MnGa (P4/mmm): Fermi velocity controlled by biaxial strain in the (001) plane

Question: at which biaxial strain in the (001) plane does the Fermi velocity of MnGa (P4/mmm) reach 4.953 ×10⁵ m/s, within 0.010 ×10⁵ m/s? Calculations with LDA in CP2K 2026.2 answer it. The geometries come from a prior relaxation with PBEsol. Runs are possible only at the following settings: 0, +0.5, +1 and +1.5 %.

At 0 % the first run gives 5.158 ×10⁵ m/s. With the first run at the edge of the range already too high, the remaining candidates all lie on one side. The next is +0.5 %, with 5.091 ×10⁵ m/s. Drawing a straight line through the last two results puts the target near +1.53 %. The run at +1.5 %, the nearest setting, gives 4.958 ×10⁵ m/s. This matches the target of 4.953 ×10⁵ m/s within the tolerance, so the search ends after three runs.